The aim is the biaxial strain in the (001) plane giving ZnAl2O4 (spinel) a density of 4.485 g/cm³, within 0.005 g/cm³, found by PBE calculations in VASP 6.6.1. Values exist only at -2.4, -1.6, -0.8 and 0 %, with no intermediate settings.

The search starts at 0 %, with 4.454 g/cm³.

The value so far is too low. Since stretching a crystal usually lowers its density, the next run uses -1.6 %, which gives 4.522 g/cm³.

A straight line through the last two runs reaches the target at about -0.73 %, and the nearest available setting, -0.8 %, gives 4.488 g/cm³.

The result matches the target of 4.485 g/cm³ within the tolerance, so the search ends after three runs.